**Search for the strain along [0001] under uniaxial stress at which Si5Ge (P3m1) reaches a target transverse strain**

The transverse strain of Si5Ge (P3m1) is to reach 0.34 %, within 0.03 %, by choice of the strain along [0001] under uniaxial stress. Runs use PBE in VASP 6.6.1. Runs are possible only at the following settings: -2, -1, +1 and +2 %.

First run at +2 %: −0.30 %. So far the result is too low, and because a crystal that is stretched in one direction usually shrinks across it, the search moves to +1 %: −0.15 %. By a straight line through the last two runs, the target lies near −2.3 %. At −2 %, the nearest available setting, the result is 0.34 %. This is within the tolerance. The search is complete after three runs.